**Adjusting biaxial strain in the (100) plane to set the volume per atom of NbCoRu (Imma)**

The question was at which biaxial strain in the (100) plane the volume per atom of NbCoRu (Imma) reached 13.421 Å³, within 0.030 Å³. It was answered with PBEsol calculations in the unnamed code. Runs were available for -2, -1, 0, +1 and +2 %, and only for these.

The search began at +2 %, which gave 14.022 Å³. The value so far was too high. Because stretching a crystal usually gives it more volume, the next run used 0 %, which gave 13.716 Å³. The straight line through the last two points crossed the target at about -1.9 %. At -2 %, the nearest setting, the result was 13.415 Å³. Since this met the target within the tolerance, the search was complete after three runs.